The strain along [110] under uniaxial stress is to be found at which BaSn2PbO6 (P4/mmm) has a volume per atom of 14.33 Å³, within 0.01 Å³. Calculations are done with MACE-MPA-0 in MACE 0.3.16. Only the settings -1.6, -0.8, 0, +0.8 and +1.6 % can be used for runs.

The first run is made at -1.6 %. Result: 14.22 Å³. The value so far is too low. Since stretching a crystal usually gives it more volume, -0.8 % was run next. It gave 14.27 Å³. The last two runs, joined by a straight line, point to about +0.16 %. At 0 %, the nearest available, 14.33 Å³ is obtained. This is within the tolerance of the target, and the search ends.